The question was which of 11 films that contain sulfur reaches an ionisation energy of 3.80 eV within 0.10 eV, and we answered it by calculating one candidate at a time with LDA in VASP 6.6.1. Before the calculations, the structures were relaxed with a different method, PBEsol.

Earlier calculations provide the band gap for the candidates, as summarised in the table.

| candidate | crystal structure | film | band gap (eV) |
|---|---|---|---|
| Mg5Zn5Te6S4(110) | – | 11 Å, S at the surface | 1.420 |
| PtSnS4(110) | Imma | 7.6 Å | 0.474 |
| Pb3SeS2(010) | Immm | 6.0 Å | 1.292 |
| CaPbS2(11-20) | R-3m | 8.1 Å | 1.770 |
| KBiS2(11-20) | – | 10 Å, K at the surface | 1.130 |
| ZnCd2SeS2(100) | I-4m2 | 8.1 Å | 1.427 |
| LaAgSO(100) | P4/nmm | 8.1 Å | 1.167 |
| Na2SO4(010) | Fddd | 12.2 Å | 4.277 |
| SiS2(110) | I-42d | 11.7 Å | 2.360 |
| GePbSeS(010) | Pmn2_1 | 11.5 Å | 0.607 |
| InS(001) | Pnnm | 7.9 Å | 1.164 |

Earlier results for films that contain sulfur show that those with a larger band gap mostly have a higher ionisation energy, which guides the choice among these candidates.

Starting with LaAgSO(100), we obtain 4.30 eV. Too high, so a smaller band gap was needed next. GePbSeS(010), with a band gap of 0.607 eV, yields 3.86 eV. This lies within the tolerance around the target of 3.80 eV, so this crystal is the one sought, found after two runs.